Target: a volume per atom of 19.85 Å³ within 0.09 Å³, among 15 crystals that contain tungsten. Each candidate is calculated in turn with PBE+D3(BJ) in VASP 6.6.1. The mean atomic mass of each candidate is already known:

```
candidate    structure  mean atomic mass (u)
W3MoTe4S4         P3m1                107.18
W3MoS8            Pmm2                 75.33
VWMo2Se8         P-6m2                 88.20
HfWSe2S2         P-6m2                 97.40
W3MoTe2Se6        P3m1                114.71
TaW3Te2Se6          Pm                121.79
W3SnTe3Se5          Pm                120.66
TaW2SnSe3S5       P3m1                 88.71
W3SnSe2S6           Pm                 85.04
WMoSe4              Cc                 99.28
ZrWTeS3           P3m1                 83.14
TaW2SnSe8         Pmm2                108.26
WMoTeSeS2         P3m1                 91.75
ZrW3Se8           Pmm2                106.21
ZrTaW2Se8         Pmm2                105.97
```

Earlier results for crystals that contain tungsten show that a higher mean atomic mass mostly goes with a larger volume per atom. This guides the choice among the candidates.

The search starts with W3MoTe4S4, whose volume per atom comes out as 20.37 Å³. To bring the value down, WMoSe4 with a lower mean atomic mass (99.28 u) is calculated next: 19.80 Å³. This crystal meets the target 19.85 Å³ within the tolerance and ends the search after two runs.